**Finding the biaxial strain in the (10-10) plane that gives HfSi4GeN8 (R3m) the wanted mean nearest-neighbour distance**

Let's find which biaxial strain in the (10-10) plane brings the mean nearest-neighbour distance of HfSi4GeN8 (R3m) to 1.833 Å, within 0.002 Å. The calculations use PET-OMAD-S in UPET 0.3.1. The set of possible runs is limited to -3, -2, -1 and 0 %.

Starting at -1 %, the result is 1.854 Å. The current value is too high. It is known that stretching a crystal usually moves its atoms apart. Following that, the next setting is -2 %, with a result of 1.843 Å.

A straight line through the last two results hits the target at roughly -2.9 %. The nearest setting to that is -3 %, which gives 1.832 Å. This is close enough to the target of 1.833 Å, and we can stop.